For NbIBrO (single layer), the biaxial strain in its plane is sought at which the band gap comes to 0.75 eV within 0.01 eV. The runs use PBEsol in Quantum ESPRESSO. Calculations are available only at the following settings: -0.75, 0, +0.75 and +1.5 %.

The search begins at 0 %, with a result of 0.72 eV. This is too low, and one run does not show which way to go. A second run at +1.5 % gives 0.79 eV.

A linear estimate from the last two runs points to about +0.64 %. The closest setting available is +0.75 %, which gives 0.75 eV. With this value inside the tolerance, the search is complete after three runs.